This section determines the strain along [001] under uniaxial stress at which BaSn2PbO6 (P4/mmm) attains a minimum direct gap of 4.26 eV, within 0.01 eV, using PBE0 calculations carried out in VASP 6.6.1. Geometries were taken from an earlier relaxation with r2SCAN. Calculations are available at -0.5, 0, +0.5 and +1 % and at no other settings.

We begin at +0.5 %, where the calculation yields 4.16 eV. Too low as it stands, the result leaves open which direction to take, so a second calculation follows at +1 %. It yields 4.11 eV. According to a straight line through the two most recent results, the target lies at about -0.50 %. Since the nearest setting available is -0.5 %, the next run is made there and gives 4.26 eV. Here the result agrees with the target of 4.26 eV to within the tolerance, and the search closes after three runs.